Choice of strain along [001] under uniaxial stress for a required uniaxial stress in MgCdHg2Te4 (Pmm2)

We need the strain along [001] under uniaxial stress that brings the uniaxial stress of MgCdHg2Te4 (Pmm2) to -0.11 GPa, within 0.03 GPa. Runs are made with PET-MAD-S 1.6+D3(BJ) in UPET. We can run at -1.5, -0.75, +0.75 and +1.5 % and at no other setting.

Run 1 at +0.75 % gives 0.15 GPa. It is known that more stretching needs more tensile stress. The value is too high, so -1.5 % is the next setting. It gives -0.22 GPa. The last two points, joined by a straight line, hit the target near -0.83 %. Next run: -0.75 %. Result: -0.11 GPa. The result is close enough to -0.11 GPa. The search ends here, after three runs.